Search over share of O replaced by S for a target volume per atom of SiGeO4 (I-4)

Target: volume per atom of SiGeO4 (I-4) equal to 20.01 Å³, within 0.40 Å³. The share of O replaced by S needed is found from PBE calculations in CP2K. No settings other than 0, 25, 50, 75 and 100 % can be run.

At 25 %, 17.73 Å³ is obtained.

Too low, but one run does not show which way to go. At 50 %, 19.95 Å³ is obtained.

The result lies within the tolerance of the target, so the search was ended after two runs.